### Search over pressure for the lattice parameter c of Os (hcp)

Target: a lattice parameter c of 4.3181 Å for Os (hcp), within 0.0009 Å. Setting varied: pressure. Method: r2SCAN in VASP 6.6.1. Values are available at 0, 1.5, 3 and 6 GPa. Other settings have no entries.

At 0 GPa, the first run gives 4.3231 Å. So far the result is too high. We know that pressure usually shortens the lattice parameters. This points to 3 GPa, which gives 4.3143 Å. Drawing a straight line through the last two results puts the target near 1.7 GPa. The closest setting we can use is 1.5 GPa. The result is 4.3187 Å. That is within the tolerance. In total the search took three runs.

Each run described above appears in the table below, in order.

| pressure (GPa) | c (Å) |
|---|---|
| 0 | 4.3231 |
| 3 | 4.3143 |
| 1.5 | 4.3187 |